## ZrHfO4 (Cmmm): strain along [100] under uniaxial stress required for a given band gap

The strain along [100] under uniaxial stress at which the band gap of ZrHfO4 (Cmmm) equals 3.48 eV, to within 0.01 eV, is found by calculations in FLEUR with WC. The structures used here are those relaxed with PBEsol. The calculations are restricted to the settings 0, +1, +2 and +3 %.

A first calculation at 0 % returns 3.64 eV. The first run, made at the end of the available range, gave too high a value. This leaves the settings on one side only. Of these, +1 % is next, and it yields 3.58 eV. From the last two runs, a straight line puts the target near +2.7 %. Taking the closest setting, +3 %, gives 3.48 eV. The tolerance is met, so no further run is needed.

All runs are summarised below, in the order of execution.

```
strain (%)  band gap (eV)
0                    3.64
1                    3.58
3                    3.48
```